In this exercise, the biaxial strain in the (100) plane is varied until the mean nearest-neighbour distance of Ti5CoSb2 (I4/mcm) lies within 0.003 Å of 2.560 Å. The mean nearest-neighbour distance is calculated with PET-OMAD-S in UPET. For this exercise, the available settings are limited to -3, -1.5, 0, +1.5 and +3 %.

The search begins at +1.5 %, which gives 2.591 Å. So far the result is too high, and it is known that stretching a crystal usually moves its atoms apart. The search therefore continues with 0 % and obtains 2.575 Å. Drawing a straight line through the last two results gives an estimate of about −1.4 %. We run at −1.5 %, the nearest available setting, and get 2.559 Å. With this, the result is within the tolerance and we stop after three runs.